### The minimum direct gap of LiIn2CuTe4 (I-4) as a function of biaxial strain in the (001) plane

At which biaxial strain in the (001) plane does the minimum direct gap of LiIn2CuTe4 (I-4) come to 0.539 eV, within 0.008 eV? I answered this with PBEsol calculations in the unnamed code. Runs can be done at 0, +1, +2 and +3 % and at no other setting.

I started at 0 %, which gave 0.642 eV. The first run, made at the limit of the available settings, produced a value that was too high. All remaining candidates therefore lay on one side of it, and of these I took +1 %, which gave 0.596 eV.

A linear estimate from the last two runs points to about +2.2 %. I used +2 %, the closest available setting, and it gave 0.536 eV. Since this lies within the tolerance, no further runs were needed. The search took three runs in total.